Finding the strain along [010] under uniaxial stress that gives AlCuAgPt (Pmmm) a desired transverse strain

To find out which strain along [010] under uniaxial stress gives AlCuAgPt (Pmmm) a transverse strain of -0.3 %, within 0.1 %, we carry out a series of optB88-vdW calculations in CP2K 2026.2. Calculations are available only at the following settings: -1, -0.5, +0.5 and +1 %.

Starting at -0.5 %, the result is 0.2 %. The value so far is too high. Since a crystal that is stretched in one direction usually shrinks across it, the next setting to try is +0.5 %, which gives -0.2 %. With that, the target is met within the tolerance, and the search ends.